### Finding the pressure that gives AlB5N6 (Amm2) the wanted change in volume per atom

At which pressure does the change in volume per atom of AlB5N6 (Amm2) come to -5.40 %, within 0.60 %? Calculations with rev-vdW-DF2 in VASP answer this. Calculations can be run only at the following settings: 1.5, 3, 4.5 and 6 GPa.

The first run, at 1.5 GPa, gives -3.93 %. The starting setting sat at the edge of what is available, and the value it produced is too high. That leaves only settings on one side. Running 4.5 GPa next gives -8.97 %. From the last two runs, a linear estimate places the target near 2.4 GPa. The run at 3 GPa, the nearest available setting, gives -6.75 %. Since 1.5 GPa and 3 GPa are adjacent settings and their results enclose -5.40 % without meeting the tolerance, no setting satisfies the search. The nearest result, -6.75 %, belongs to 3 GPa. Linear interpolation between the two results suggests about 2.3 GPa for -5.40 %.